## Tuning the density of Te2C (P4_2/mnm) by pressure

For Te2C (P4_2/mnm), the pressure is adjusted until the density comes to 4.35 g/cm³, within 0.05 g/cm³. The density is calculated with HSE06+D3 in VASP. Runs are available only at 0, 0.5, 1, 1.5 and 2 GPa.

The first setting is 2 GPa. It gives 4.76 g/cm³.

So far the result is too high. Because pressure raises the density, the search moved to 1 GPa. That run gave 4.36 g/cm³. The search finished after two runs. The last result is within the tolerance.